# Crystals of two elements: search for a set Fermi velocity

Among 9 crystals of two elements, a crystal with a Fermi velocity of 5.419 ×10⁵ m/s, within 0.090 ×10⁵ m/s, was sought. Candidates were calculated one after another with PBE in CP2K. Structural relaxation had been carried out earlier with a different method, rVV10. For all candidates, the mean atomic mass had been known in advance:

| candidate | structure | mean atomic mass (u) |
|---|---|---|
| CrSe2 | P-3m1 | 70 |
| VS2 | CdI2 type | 38 |
| NbS2 | CdI2 type | 52 |
| TiSe2 | P-3m1 | 69 |
| VSe2 | P-3m1 | 70 |
| RhTe2 | CdI2 type | 119 |
| CrTe2 | CdI2 type | 102 |
| NbSe2 | P-3m1 | 84 |
| IrTe2 | CdI2 type | 149 |

For crystals of two elements, earlier results showed that the Fermi velocity was mostly higher where the mean atomic mass was higher. The search made use of this.

The search started with VS2, for which the result was 3.222 ×10⁵ m/s. Since the value was below the target, the search moved to a higher mean atomic mass with CrTe2, at 102 u, which gave 5.376 ×10⁵ m/s. This crystal met the tolerance, and the search stopped after two runs.